The lattice parameter a of Na9Ga4 (Cmcm) is to reach 5.10 Å, within 0.01 Å, by choice of the pressure. Runs use PBEsol in the unnamed code. Runs are possible only at the following settings: 0, 1, 2 and 3 GPa.

A first run at 0 GPa yields 5.33 Å.

The current value is too high. It is known that pressure usually shortens the lattice parameters. The next setting is therefore 1 GPa, giving 5.24 Å.

Taking the last two runs as a straight line, the target falls at about 2.6 GPa. The closest setting available, 3 GPa, yields 5.10 Å.

This meets the target within the tolerance. The search ends after three runs.